### Picking a crystal with a set formation energy from crystals of four elements

The aim is to find, among 8 crystals of four elements, a crystal with a formation energy of -1.13 eV/atom within 0.06 eV/atom. Candidates are calculated one after another with PBEsol in VASP 6.6.1.

Earlier calculations give the mean nearest-neighbour distance for every candidate, as shown in the table.

| candidate | mean nearest-neighbour distance (Å) |
|---|---|
| MgZnHgTe3 (Cm) | 2.69 |
| Al4TeSeS2 (Fmm2) | 2.51 |
| MgZnAgSi (F-43m) | 2.77 |
| KInSn2O6 (P4/mmm) | 2.16 |
| AlPd6BBi (P-6) | 2.41 |
| HfGeSn2As4 (Cm) | 2.50 |
| Ga2NiSnO6 (P-6m2) | 1.96 |
| GaCd4AgO6 (P2/m) | 2.20 |

Within crystals of four elements, those with a larger mean nearest-neighbour distance have mostly shown a higher formation energy in earlier results, and this guides the search.

First in line is AlPd6BBi, with a calculated value of -0.41 eV/atom.

Too high. A smaller mean nearest-neighbour distance should help, so KInSn2O6 (2.16 Å) comes next and yields -1.46 eV/atom.

A linear estimate from the last two results places the target near a mean nearest-neighbour distance of 2.24 Å. The closest remaining candidate is GaCd4AgO6 (2.20 Å), which yields -1.03 eV/atom.

The search ends here without a match. From the results so far and the rule that guided the search, the wanted crystal should have a mean nearest-neighbour distance between 2.16 Å and 2.20 Å, but none of the untried candidates falls in that range. The closest result came from GaCd4AgO6, at -1.03 eV/atom.